We want to find the biaxial strain in the (001) plane at which the mean nearest-neighbour distance of MoAs (Pnma) reaches 2.5324 Å, within 0.0010 Å. To answer this, we run PBEsol calculations in the unnamed plane-wave code. Keep in mind that runs are possible at -2, -1, 0, +1 and +2 % and at no other settings.

The first run, at 0 %, gives 2.5252 Å. The result is too low. Physics helps with the next choice here: stretching a crystal usually moves its atoms apart. Following this, we move to +1 %, which gives 2.5321 Å. This value is close enough to the target, so the search is finished.